The degree of spin polarisation near the Fermi level was to come to 33.14 %, within 3.00 %, for one of 11 crystals that contain antimony. The candidates were calculated singly with SCAN in VASP 6.6.1. Relaxation of the structures had been done with PBEsol, ahead of the calculations listed here.

The mean atomic mass of each candidate was already known and is listed below.

```
candidate  structure  mean atomic mass (u)
CrSb       NiAs type                    87
Co3Pd3Sb2       P4mm                    92
CrSb2           Pnnm                    99
BaMn2Sb2      I4/mmm                    98
KFe2Sb2       I4/mmm                    79
Sr2VSbO6      P4/mmm                    44
Co3Ni3Sb2       P4mm                    75
VPb2SbO6        Amm2                    68
VSn2SbO6        Pmm2                    51
Fe3WSb4         P2/m                   105
LaFe2SbO6        R32                    47
```

The choice was guided by earlier results for crystals that contain antimony, in which a higher mean atomic mass mostly went with a lower degree of spin polarisation near the Fermi level.

1. VSn2SbO6 came first and gave a degree of spin polarisation near the Fermi level of 42.05 %.
2. The result was too high. Next came VPb2SbO6, with a higher mean atomic mass of 68 u, which gave 82.87 %.
3. With VPb2SbO6, the result moved away from the target despite its mean atomic mass. The rule of thumb did not hold here, and the search went on. Being too high, the result pointed to a higher mean atomic mass. Fe3WSb4 (105 u) was calculated next and gave 24.25 %.
4. A straight line through the last two results put the target at a mean atomic mass of about 99 u. Of the candidates left, CrSb2 came nearest, at 99 u, and gave 31.33 %.

Its result matched 33.14 % within the tolerance, which made it the crystal looked for.